The lattice parameter c of CsPbBr3 (Pnma) should come to 16.698 Å, within 0.020 Å. The question is which share of Cs replaced by Rb achieves this. Runs with r2SCAN in the unnamed code are used to find out. Settings are fixed in advance. They are 0, 25, 50, 75 and 100 %, and runs are possible at these only.

The first run is at 25 %. It gives 16.817 Å. The value is above the target. One run does not show which way to go. So a second run is made at 75 %, giving 16.573 Å. A linear estimate from the last two runs points to about 49 %. The closest setting that can be used is 50 %. The result there is 16.704 Å. That is close enough to 16.698 Å. No further runs are needed.